Au (hcp): solving for the thickness of a film with (10-10) faces at a wanted surface energy

Question: at what thickness of a film with (10-10) faces does the surface energy of Au (hcp) reach 0.684 J/m², within 0.006 J/m²? I answered this with PBE calculations in Quantum ESPRESSO 7.5. The setting can only take the values 5, 10.1, 15.1 and 20.2 Å.

The initial calculation at 5 Å gives 0.596 J/m².

Too low at the extreme setting means the remaining settings are all on one side. The next run uses 15.1 Å and returns 0.710 J/m².

Between 5 Å and 15.1 Å the value crosses the target, so 10.1 Å comes next. It gives 0.683 J/m².

That is within the tolerance of the target, so the search stops here after three runs.

Below is the complete record of runs, in chronological order.

| thickness (Å) | surface energy (J/m²) |
|---|---|
| 5 | 0.596 |
| 15.1 | 0.710 |
| 10.1 | 0.683 |